### Adjusting the biaxial strain in the (11-20) plane to give Mg2In2O5 (P6_3/mmc) a chosen volume per atom

Here I looked for the biaxial strain in the (11-20) plane that gives Mg2In2O5 (P6_3/mmc) a volume per atom of 13.051 Å³, allowing a deviation of 0.020 Å³. All runs used PET-MAD-S 1.6 in UPET 0.3.1. Keep in mind that we can only run the calculations at -2, -1, 0, +1 and +2 %, so the answer has to be one of those settings.

I started at 0 %, which gives 12.935 Å³. The current result is too low, and stretching a crystal usually gives it more volume. Putting those two together, the next setting to try was +2 %. It gave 13.193 Å³. A linear estimate from the last two runs suggests +0.9 %. I ran the nearest available setting, +1 %, and got 13.060 Å³. This is close enough to the target of 13.051 Å³, and the search ends after three runs.